### Finding the wanted Young's modulus among crystals of space group Pm-3m that contain boron

Which of 9 crystals of space group Pm-3m that contain boron has a Young's modulus of 55.9 GPa, to within 9.0 GPa? I answer it with PBE in VASP, one candidate after another.

From earlier calculations, the candidates have the following values of formation energy.

| candidate | formation energy (eV/atom) |
|---|---|
| LaB6 | −0.562 |
| SrB6 | −0.450 |
| YB6 | −0.405 |
| La3InB | −0.180 |
| ScRh3B | −0.755 |
| CeB6 | −0.515 |
| BaB6 | −0.409 |
| La3AlB | −0.028 |
| CaB6 | −0.408 |

The choice follows a trend from earlier results for crystals of space group Pm-3m that contain boron: a higher formation energy mostly comes with a lower Young's modulus.

1. LaB6 goes first, at 312.1 GPa.
2. The value is too high. Next is La3AlB, with a higher formation energy of −0.028 eV/atom, and it gives 63.3 GPa.

This lies within the tolerance, so the search ends with this crystal after two runs.